**Adjusting biaxial strain in the (0001) plane to reach a target volume per atom in AlGa3In2Sb6 (P3m1)**

Calculations at the PBEsol level in Quantum ESPRESSO 7.5 are used here to find at which biaxial strain in the (0001) plane the volume per atom of AlGa3In2Sb6 (P3m1) equals 30.30 Å³, within 0.04 Å³. We can run the calculations at -0.5, 0, +0.5 and +1 %, and at no other settings.

The first run, at 0 %, gives 30.62 Å³. At present the value is too high. Physics tells us that stretching a crystal usually gives it more volume, so -0.5 % comes next. Its result is 30.33 Å³. The search is complete after two runs, since the value meets the tolerance.